The question is which of 10 crystals of space group I4/mcm has a band gap of 1.8 eV, to within 0.2 eV. The band gap is calculated for one candidate at a time with HSE06 in VASP. Before these calculations, all structures were relaxed with PBEsol. The mean atomic mass is available for all the candidates, as follows.

| candidate | mean atomic mass (u) |
|---|---|
| KHBr2 | 50.0 |
| KHF2 | 19.5 |
| MgTiO3 | 24.0 |
| NaGaTe2 | 87.0 |
| NaAlTe2 | 76.3 |
| SnS2 | 60.9 |
| InTe | 121.2 |
| SrMnO3 | 38.1 |
| SrMoO3 | 46.3 |
| NaInTe2 | 98.3 |

For crystals of space group I4/mcm, earlier data show a smaller band gap mostly accompanying a higher mean atomic mass. That trend informs which candidate comes next.

The calculation for NaInTe2, the first candidate, gives 1.3 eV. Below target, hence a candidate with a lower mean atomic mass: NaAlTe2, with 76.3 u, giving 2.0 eV. This crystal meets the target of 1.8 eV, so no further candidates need checking.